### Adjusting pressure to reach a chosen volume per atom in Lu3YNi4Sb4 (P-43m)

For Lu3YNi4Sb4 (P-43m), I searched for the pressure that brings the volume per atom to 18.52 Å³ ± 0.09 Å³. All runs used PBEsol in the unnamed plane-wave code. Calculations can be carried out at 0, 3, 6, 9 and 12 GPa and at no other setting.

I began with a run at 0 GPa, which gave 19.87 Å³.
So far the result is too high. It is known that pressure lowers the volume per atom. On that basis I continued with 6 GPa, which gave 18.90 Å³.
The linear estimate from the two latest runs is 8.4 GPa. Taking the nearest setting, 9 GPa, I obtained 18.49 Å³.
The result lies within the tolerance of the target, so no further runs are needed.